To find which of 12 crystals that contain ruthenium had a density of states near the Fermi level of 0.504 states/eV per atom (tolerance 0.030 states/eV per atom), I calculated the density of states near the Fermi level candidate by candidate using the unnamed plane-wave code with PBE.

Earlier calculations had given the mean nearest-neighbour distance for every candidate, listed below.

```
candidate           mean nearest-neighbour distance (Å)
TiRu (P4/nmm)                                      2.54
FeRuBi2O6 (R3)                                     2.09
NbVRu2N4 (Cm)                                      2.06
VRuN2 (P4/mmm)                                     2.11
CoRuSi4 (P4/mmm)                                   2.34
FeNi3PtRu3 (P-4m2)                                 2.57
KHf2RuO6 (C2/m)                                    2.07
RuSnPb2O6 (P4/mmm)                                 2.18
TiRuO4 (Cmmm)                                      1.97
NiPt2Ru (P4/mmm)                                   2.65
TaNbCoRu5 (Immm)                                   2.73
Al6CoNiRu (P3m1)                                   2.46
```

Earlier results for crystals that contain ruthenium showed that those with a larger mean nearest-neighbour distance mostly had a higher density of states near the Fermi level, so I used that to guide the choice. First I calculated TiRu. Its density of states near the Fermi level was 0.817 states/eV per atom. That was too high, so I took a crystal with a smaller mean nearest-neighbour distance next: CoRuSi4, with a mean nearest-neighbour distance of 2.34 Å. It gave 0.440 states/eV per atom. The last two points, on a straight line, pointed to a mean nearest-neighbour distance of about 2.37 Å. Among the remaining crystals, Al6CoNiRu with 2.46 Å was closest. It gave 0.530 states/eV per atom. That was within the tolerance of the target, so this crystal was the one I was looking for.